Locating a wanted band gap among crystals that contain barium

We look for the crystal among 12 crystals that contain barium whose band gap is 8.0 eV, within 0.2 eV, and calculate the band gap of one candidate at a time with HSE06@PBE in GPAW 26.7.0. The crystal structures rest on a relaxation with LDA, carried out before the present calculations. We already know the mean atomic mass of every candidate and list it below.

\begin{tabular}{lrr}
\hline
candidate & structure & mean atomic mass (u) \\
\hline
Ba4Zr3HfO12 & Im-3m & 59.67 \\
BaSrHf2O6 & Amm2 & 67.79 \\
BaS & rock salt & 84.70 \\
BaSrZnMoO6 & R-3m & 48.23 \\
BaAu2Se4 & I4\_1/a & 121.02 \\
Ba4I5Cl3 & Pm & 107.51 \\
BaCaCl2F2 & P4mm & 47.72 \\
Ba4ZrSnO8 & C2/m & 63.37 \\
Ba4ICl7 & Pm & 77.03 \\
Ba4HfSnO8 & C2/m & 69.61 \\
BaSnS2 & P2\_1/c & 80.04 \\
BaClF & half-Heusler & 63.93 \\
\hline
\end{tabular}

Earlier results indicate that, within crystals that contain barium, the band gap is mostly smaller where the mean atomic mass is higher. This trend guides the selection.

The search starts with Ba4I5Cl3, whose band gap comes out at 4.4 eV. To raise the result, the next candidate is BaClF, whose mean atomic mass of 63.93 u is lower. It gives 8.0 eV. The search therefore ends with this crystal, after two runs.